Target: a mean nearest-neighbour distance of 1.814 Å ± 0.001 Å for W3MoO12 (Amm2). Runs with PBE in GPAW 26.7.0 vary the strain along [010] under uniaxial stress until the target is met. Runs are possible only at -2.4, -1.2, 0, +1.2 and +2.4 %.

The first try uses 0 % and yields 1.820 Å. The current result is too high. It is known that stretching a crystal usually moves its atoms apart. This points to -2.4 %, which gives 1.814 Å. With this result inside the tolerance, the search ends. It takes two runs in all.